The objective is a strain normal to the plane of 0.235 % for HfTi3N4 (P4/mmm), to within 0.050 %, by adjusting the biaxial strain in the (001) plane. Each run is a SevenNet-0 calculation in SevenNet 0.13.0. Only the following settings can be evaluated: -1, -0.5, +0.5 and +1 %.

At +1 %, the initial run gives -0.490 %. At this stage the result is too low. It is known that a crystal that is stretched in a plane usually gets thinner across it. The search therefore moves to -0.5 %, where the value is 0.261 %. This meets the tolerance, and the search is complete after two runs.